### Reaching a set density in ZnPbTe2 (R-3m) by adjusting the pressure

Which pressure brings the density of ZnPbTe2 (R-3m) to 8.193 g/cm³, give or take 0.030 g/cm³? The answer comes from r2SCAN calculations in GPAW. The data set covers 0, 1, 2, 3 and 4 GPa and no intermediate settings.

The first run, at 0 GPa, gives 7.651 g/cm³. The value so far is too low. Since pressure raises the density, the next run uses 1 GPa, which gives 7.799 g/cm³. A straight line through the last two runs reaches the target at about 3.7 GPa. The nearest available setting is 4 GPa, which gives 8.193 g/cm³. That result is close enough to 8.193 g/cm³, and the search stops after three runs.